Finding a crystal with a target maximum atomic spin moment among crystals that contain manganese

Among 11 crystals that contain manganese, we look for a maximum atomic spin moment of 3.590 μB within 0.070 μB, calculating one candidate after another with BLYP in SIESTA 5.4.2. All crystals entered the calculations in structures previously relaxed with PBEsol.

For each candidate, the density of states near the Fermi level is known from earlier calculations and is shown below.

```
candidate  structure  DOS within 0.2 eV of the Fermi level (states/eV per atom)
MnFe6           C2/m                                                        1.0
Mn2Ni5Pt      P4/mmm                                                        0.9
MnNi2Sn      Heusler                                                        0.7
V2MnFe        P4/mmm                                                        0.9
MnFeNi5Pt     P4/mmm                                                        0.7
MnCo2NiB2         Cm                                                        1.0
MnCoNiPd        Pmm2                                                        0.8
BaYMn2O5      P4/mmm                                                        0.3
Mn2CoNi       P4/mmm                                                        0.8
MnIr       CsCl type                                                        0.9
MnAl       CsCl type                                                        1.0
```

Earlier results for crystals that contain manganese show that those with a higher density of states near the Fermi level mostly have a smaller maximum atomic spin moment. This guides the choice of candidates.

First, Mn2CoNi: the result is 3.114 μB. To raise the value, the next candidate has a lower density of states near the Fermi level. This is MnNi2Sn at 0.7 states/eV per atom, giving 3.549 μB. That meets the target of 3.590 μB within the tolerance. The search ends here, after two runs.